At which isotropic strain does the pressure of TiC (rock salt) come to -6.0 GPa, within 0.7 GPa? This was determined from r2SCAN calculations in the unnamed code. Within this study, runs can be made at +0.5, +1, +1.5, +2, +2.5 and +3 % and at no other setting.

A first calculation at +2 % results in -13.8 GPa. At this stage the result was too low. It is known that compressing the lattice raises the pressure, so +1.5 % was chosen next, giving -10.7 GPa. Continuing beyond the previous setting to +0.5 % gives -3.8 GPa. Linear estimation from the last two results places the target near +0.82 %, so we ran +1 %, which yields -7.4 GPa. Neither +0.5 % nor +1 %, which are neighbouring settings, gives a result within the tolerance, although the target of -6.0 GPa lies between their values. The closest result is that of +1 %, namely -7.4 GPa. A linear estimate between the two points gives about +0.81 %.